Target: a density of 9.384 g/cm³ for ScAu2BiO4 (P-3m1), within 0.020 g/cm³. Calculations with AM05 in SIESTA search over biaxial strain in the (0001) plane. Runs can be made at -1.5, -0.75, 0, +0.75 and +1.5 % and at no other settings.

Starting at 0 % gives 9.289 g/cm³.

So far the result is too low, and stretching a crystal usually lowers its density. The search therefore moves to −0.75 %: 9.377 g/cm³. That is close enough to 9.384 g/cm³, within tolerance, so no further run is made.